Finding the pressure that gives KCl (rock salt) a chosen minimum direct gap

We want to find the pressure at which KCl (rock salt) has a minimum direct gap of 5.496 eV, within 0.020 eV. To find it, we use calculations with WC, carried out in FLEUR. These calculations start from structures that had been relaxed with r2SCAN, not with the method used for the values themselves. Calculations are available only at the following settings: 0, 1, 2, 3 and 4 GPa.

A first run at 0 GPa yields 5.125 eV. Since the first run already sat at one end of the range of settings and its value was too low, the remaining candidates all lie on one side of it. Of these, 2 GPa comes next, and it gives 5.382 eV. Taking the last two runs and joining them with a straight line, we expect the target at roughly 2.9 GPa. The closest available setting, 3 GPa, gives 5.490 eV. This lies close enough to the target, and we stop here.

The following table gathers every run from this section, in the order in which it was performed.

```
pressure (GPa)	minimum direct gap (eV)
0	5.125
2	5.382
3	5.490
```